Screening crystals that contain silicon for a target density

Among 9 crystals that contain silicon, which one has a density of 8.141 g/cm³? The tolerance is 0.200 g/cm³. Candidates are calculated one after another with PBE in CP2K.

Each candidate's mean atomic mass is already known. The table below shows these values.

\begin{tabular}{lr}
\hline
candidate & mean atomic mass (u) \\
\hline
AlFe3Si (Pm-3m) & 44.52 \\
NiPd3Pt2Si3 (Amm2) & 94.71 \\
Ti2SiPb (P-6m2) & 82.75 \\
MnAlCoSi (F-43m) & 42.23 \\
YNbSi4 (I4/mmm) & 49.03 \\
Si5Ge2C5 (Pmm2) & 28.81 \\
TiSiO4 (Pmc2\_1) & 23.32 \\
HfSi2 (Fddd) & 78.22 \\
Si4Ge5Sn (Cm) & 59.42 \\
\hline
\end{tabular}

Within crystals that contain silicon, the mean atomic masses and densities from earlier results mostly rise together. A higher mean atomic mass thus points to a higher density. This guides which candidate is tried next.

Candidate one is AlFe3Si. Its calculated density is 5.001 g/cm³.

Too low, so we move to a higher mean atomic mass. The candidate is HfSi2, at 78.22 u. The calculation yields 8.046 g/cm³.

This crystal meets the requirement. The search ends after two runs.